The aim is to find, among 15 crystals that contain arsenic, one with a formation energy of -0.18 eV/atom, within 0.04 eV/atom. Candidates are calculated one by one with PBE in GPAW 26.7.0. The table lists the known mean atomic mass of each candidate.

<table>
<tr><th>candidate</th><th>mean atomic mass (u)</th></tr>
<tr><td>Co2PbAs2H2O10 (C2/m)</td><td>37</td></tr>
<tr><td>TaNbAsP (Imm2)</td><td>95</td></tr>
<tr><td>Al4SbAs3 (Amm2)</td><td>57</td></tr>
<tr><td>AlGaIn2Sb3As (Pmm2)</td><td>96</td></tr>
<tr><td>Al2Ga2InAs5 (Cm)</td><td>68</td></tr>
<tr><td>Al3In3Bi2SbAs3 (Cm)</td><td>99</td></tr>
<tr><td>Bi5As3 (R3m)</td><td>159</td></tr>
<tr><td>Al2In3As5 (Imm2)</td><td>77</td></tr>
<tr><td>In8Sb3As5 (Pmm2)</td><td>104</td></tr>
<tr><td>MoAsP (Cmc2_1)</td><td>67</td></tr>
<tr><td>Al4SbAs2P (P3m1)</td><td>51</td></tr>
<tr><td>Ga5InAs6 (Cm)</td><td>76</td></tr>
<tr><td>La2Be3As2P2 (Amm2)</td><td>57</td></tr>
<tr><td>In5As2P3 (Imm2)</td><td>82</td></tr>
<tr><td>Mg2As2O7 (C2/m)</td><td>28</td></tr>
</table>

Earlier results for crystals that contain arsenic show that a higher mean atomic mass mostly goes with a higher formation energy. This guides the choice.

The first run, on Al4SbAs3, yields -0.38 eV/atom. A higher mean atomic mass should raise the result, so Al2Ga2InAs5 (68 u) follows and gives -0.37 eV/atom. Below the target. Next is In5As2P3, whose mean atomic mass is higher at 82 u, giving -0.25 eV/atom. Linear estimate: a mean atomic mass of about 90 u. Nearest remaining candidate: TaNbAsP, at 95 u, giving -0.80 eV/atom. The value of TaNbAsP went the wrong way, so the mean atomic mass does not settle the result on its own. The search continues. Since the result lies below the target, Bi5As3 comes next, with a higher mean atomic mass of 159 u. Its value is 0.02 eV/atom. The value exceeds the target, which points to a lower mean atomic mass. In8Sb3As5, with 104 u, gives -0.19 eV/atom. This crystal is the one sought, and the search ends.